**Setting the strain along [001] under uniaxial stress for a target volume per atom in CaS (rock salt)**

Which strain along [001] under uniaxial stress brings the volume per atom of CaS (rock salt) to 22.501 Å³, give or take 0.030 Å³? Runs with PBE+D3(BJ) in ABINIT 10.8.3 settle it. The available runs cover -1.2, 0, +1.2 and +2.4 % and nothing in between.

At −1.2 %, the first calculation yields 22.120 Å³.
So far the result is too low, and stretching a crystal usually gives it more volume. That points the search toward +1.2 %, where the value becomes 22.520 Å³.
With the target reached within the tolerance, no further runs are needed. In total the search took two runs.